Finding the pressure that gives CsO (Immm) a set density

At which pressure does the density of CsO (Immm) reach 5.031 g/cm³, within 0.030 g/cm³? PET-MAD-S 1.6 calculations in UPET 0.3.1 answer this. Calculations are limited to the settings 0, 1, 2 and 4 GPa.

Starting point: 0 GPa, giving 4.710 g/cm³.

So far the result is too low, and pressure raises the density. The search therefore moves to 2 GPa and obtains 5.035 g/cm³. The result is close enough to 5.031 g/cm³, and the search ends here.